# Finding a target band gap in crystals of space group R3m that contain arsenic

The task is to find, among 9 crystals of space group R3m that contain arsenic, a crystal with a band gap of 0.70 eV, give or take 0.03 eV. We compute the candidates one by one with SG4 in VASP.

For each candidate, the volume per atom is known from earlier calculations:

```
candidate  volume per atom (Å³)
Ga2In5As7                 26.56
InCdAsTe                  31.01
AlTlAsP                   24.70
AlInAsP                   23.95
Ga2SbAs                   25.50
Ga3AlAs4                  22.64
Al2SbAs                   25.83
B2SbAs                    15.64
In2SbAs                   31.28
```

In crystals of space group R3m that contain arsenic, a smaller band gap mostly goes with a larger volume per atom, according to earlier results. This guides the search.

1. The search begins with Ga2In5As7. The result is 0.00 eV.
2. Below target. Ga3AlAs4 has a smaller volume per atom, 22.64 Å³, and gives 0.70 eV.

This crystal fits, and the search is done after two runs.